# Finding the share of Te replaced by Se at which Te (P3_121) reaches a target mean nearest-neighbour distance

This section asks which share of Te replaced by Se gives Te (P3_121) a mean nearest-neighbour distance of 2.4495 Å, within 0.0200 Å, and answers it with PBEsol calculations in GPAW. Calculations can be done at 0, 16.7, 66.7, 83.3 and 100 % and at no other setting.

A first calculation at 83.3 % yields 2.4884 Å. The result exceeds the target, and a single run gives no direction. A second run at 16.7 % yields 2.7961 Å. The last step went the wrong way, so the next run is at 100 %, on the other side. It gives 2.4426 Å. With this value the target of 2.4495 Å is met, and no further run is needed. Interpolation between the runs places an exact value of 2.4495 Å at about 97.5 %.